Which of the point defects in crystals that contain tellurium has the wanted change in volume per atom

Our goal is a change in volume per atom of −0.38 %, within 0.08 %, among 11 point defects in crystals that contain tellurium. We run PBE+D3(BJ) in GPAW 26.7.0 on one candidate at a time.

From earlier calculations we already know the distance to the site's neighbours of every candidate. The values are collected here:

| candidate | crystal structure | defect | mean distance to neighbours (Å) |
|---|---|---|---|
| PtTeS | P3m1 | As-doped, cell of 27 atoms | 2.55 |
| GaInTe2 | P-6m2 | Pb-doped, cell of 32 atoms | 2.97 |
| Ga3Te2Se | C2/m | Cd-doped, cell of 36 atoms | 2.71 |
| ZrTe2 | CdI2 type | 11.1% Ta, +1.5% biaxial strain in the (0001) plane | 2.83 |
| TiSnTe4 | P3m1 | In-doped, cell of 24 atoms | 2.91 |
| GaIn3TeSe3 | P3m1 | 8.33% Si | 2.44 |
| Ga2TeSe | P3m1 | Bi-doped, cell of 32 atoms | 2.75 |
| Hf2TeSe3 | P-3m1 | 25% Nb | 2.69 |
| GaIn3Te2Se2 | P3m1 | I-doped, cell of 32 atoms | 2.88 |
| Mo2TeSe3 | P3m1 | 16.7% Cl | 2.57 |
| TaTeSe | R3m | 25% Bi | 2.92 |

Within point defects in crystals that contain tellurium, earlier results link the two properties. Crystals with a larger distance to the site's neighbours mostly have a larger change in volume per atom, and we pick the next candidate with this in mind.

Our first candidate, TaTeSe with 25% Bi, gives a change in volume per atom of 1.43 %.

That is too high, so we move to a crystal with a smaller distance to the site's neighbours: Bi-doped Ga2TeSe, at 2.75 Å. It gives −0.36 %.

This is the crystal we were looking for, so the search stops here.